**Finding the share of In replaced by Y at which Ga3InN4 (Pm) reaches a wanted lattice parameter b**

For Ga3InN4 (Pm), we ask which share of In replaced by Y gives a lattice parameter b of 3.28 Å, with a tolerance of 0.01 Å, and answer it with r2SCAN runs in the unnamed plane-wave code. Runs can be performed at 0, 33.3, 66.7 and 100 %, but not at any intermediate setting.

The first calculation, at 0 %, yields 3.26 Å. Our first choice was an extreme setting, and its result was too low. All remaining candidates therefore lie on one side, and 66.7 % comes next, with a result of 3.30 Å. Drawing a straight line through the latest two points puts the target near 33 %. At 33.3 %, the closest setting, the result is 3.28 Å. This matches the target of 3.28 Å within the tolerance, so the search ends.